Using MACE with MACE-MPA-0, a series of runs for Al2Ru (I4/mmm) was made to locate the pressure that gives a minimum optical phonon frequency of 266.60 cm⁻¹ to within 2.00 cm⁻¹. Runs are restricted to 0, 4, 8 and 12 GPa.

Starting at 0 GPa, the calculation yields 228.48 cm⁻¹. At the outermost setting the value already fell short of the target, which leaves settings on one side only. Of these, 4 GPa is run next, with a result of 241.71 cm⁻¹. A linear estimate from the last two points puts the target near 11.5 GPa, so the next run is at 12 GPa, the closest available setting. It yields 267.00 cm⁻¹. This lies within the tolerance, so the search ends here.